## Identifying a crystal with the required maximum zone-centre phonon frequency without LO shift among crystals that contain sulfur

Among 13 crystals that contain sulfur, which one has a maximum zone-centre phonon frequency without LO shift of 215.33 cm⁻¹, to within 3.00 cm⁻¹? Candidates are calculated one after the other with PET-MAD-S 1.6+D3(BJ) in UPET 0.3.1.

For all candidates, the volume per atom has already been calculated. The values are collected below.

| candidate | structure | volume per atom (Å³) |
|---|---|---|
| TiSn4S10 | C2/m | 22.29 |
| YAgS2 | P3m1 | 22.98 |
| Ga3InS4 | P3m1 | 22.50 |
| ZrHfSeS3 | Pm | 23.29 |
| HfGeSeS3 | P3m1 | 21.76 |
| ScInS2 | R-3m | 22.43 |
| MgScS2I | I-4m2 | 26.38 |
| GaS | P6_3/mmc | 21.40 |
| InS | C2/m | 22.90 |
| IrPS | Pmn2_1 | 15.53 |
| MgHg4Se4S | Imm2 | 27.78 |
| SbAsTe2S | R3m | 27.79 |
| Ga2In2SeS3 | P3m1 | 24.54 |

The selection of candidates is guided by earlier results for crystals that contain sulfur, in which a larger volume per atom mostly goes with a lower maximum zone-centre phonon frequency without LO shift.

HfGeSeS3 is taken as the first candidate. The calculated maximum zone-centre phonon frequency without LO shift is 388.86 cm⁻¹.

Being above the target, this result points to a crystal with a larger volume per atom. SbAsTe2S, whose volume per atom is 27.79 Å³, gives 216.95 cm⁻¹.

This is the crystal that was sought, and the search concludes here.